### Adjusting biaxial strain in the (010) plane to reach a target density in KTiTeO (Pmm2)

For KTiTeO (Pmm2), the biaxial strain in the (010) plane is varied until the density comes to 3.410 g/cm³ within 0.007 g/cm³, with each run calculated by PBE in VASP. For now, the runs are limited to the settings -2, -1, 0, +1 and +2 %.

The search begins at 0 %, which gives 3.473 g/cm³. At present the value is too high. Physics tells us that stretching a crystal usually lowers its density, so +2 % comes next. Its result is 3.407 g/cm³. That is close enough to 3.410 g/cm³, and the search stops after two runs. Between the runs, an interpolation puts exactly 3.410 g/cm³ at about +1.91 %.